Search for the share of As replaced by P that brings the density of Al3SbAs2 (I-4m2) to 3.35 g/cm³, within 0.04 g/cm³. The values are calculated with PBEsol in VASP 6.6.1. Runs can be made only at 0, 25, 50, 75 and 100 %. Settings in between cannot be run.

The first run is at 0 %. It gives 3.91 g/cm³. The first run used a setting at one end of the range. Its result was too high. Only settings on one side remain. The next run uses 25 % and gives 3.74 g/cm³. Draw a straight line through the last two results. It meets the target at roughly 82 %. Next run: 75 %, giving 3.37 g/cm³. The result is close enough to the target 3.35 g/cm³. No further run is needed.